Out of 12 crystals that contain silicon, one is sought whose bulk modulus equals 102.35 GPa within 5.00 GPa. The bulk modulus is computed candidate by candidate with GFN1-xTB in tblite 0.8.0. The starting point is the volume per atom of each candidate, taken from earlier calculations. The table lists them.

| candidate | volume per atom (Å³) |
|---|---|
| Si4SnC5 (P3m1) | 11.645 |
| Si8GeC (Imm2) | 19.571 |
| SiGe4Sn5 (R3m) | 28.457 |
| SiGe3Sn2 (P3m1) | 26.358 |
| Si6SnPb (R3m) | 24.646 |
| Si3Ge2Sn (Imm2) | 24.229 |
| Si14GeSn (P-4m2) | 22.617 |
| ZrSi5N8 (I-4) | 11.024 |
| Si2Ge3Sn (Imm2) | 24.597 |
| Si4GeSn3 (Fmm2) | 25.617 |
| SiGe4Sn2Pb (Pm) | 27.736 |
| Si2Ge2Sn (Cm) | 24.638 |

Earlier results for crystals that contain silicon show that the volume per atom and the bulk modulus mostly move in opposite directions. This trend guides the choice of candidates.

Si2Ge2Sn is calculated first. The result is 74.11 GPa.

The result is below the target. Moving to a smaller volume per atom leads to Si14GeSn, whose volume per atom is 22.617 Å³. The calculation gives 82.08 GPa.

This result is too low. A crystal with a smaller volume per atom is taken next. This is Si8GeC, with a volume per atom of 19.571 Å³, and it gives 101.15 GPa.

With this result the sought crystal is found. The search is complete.